The target is a band gap of 0.981 eV, with a tolerance of 0.100 eV, and the candidates are 10 crystals that contain gallium. Their band gap is calculated one by one with SCAN in VASP. Structural relaxation had been carried out with LDA before the properties were calculated. The known values of the mean atomic mass for the candidates are collected in the following table.

```
candidate	structure	mean atomic mass (u)
GaAs	wurtzite	72.3
GaAlAs2	Cm	61.6
Ga2S3	Imm2	47.1
Y2AlGa2InN6	P1	45.3
AlGa2P3	Imm2	43.2
GaInS3	R3c	56.1
Sc2AlGa2N5	R3m	32.6
Al3GaO6	R3	24.7
AlGaSbAs	R3m	73.3
GaInAsN	P3m1	68.4
```

Earlier results for crystals that contain gallium indicate that a higher mean atomic mass mostly goes together with a smaller band gap. The choice of candidates was based on this.

As a starting point, GaInAsN is calculated, giving a band gap of 0.000 eV. The value falls short of the target, and the search therefore moves to a lower mean atomic mass. For GaInS3, with a mean atomic mass of 56.1 u, the result is 1.032 eV. This crystal is therefore the one that was sought, found after two runs.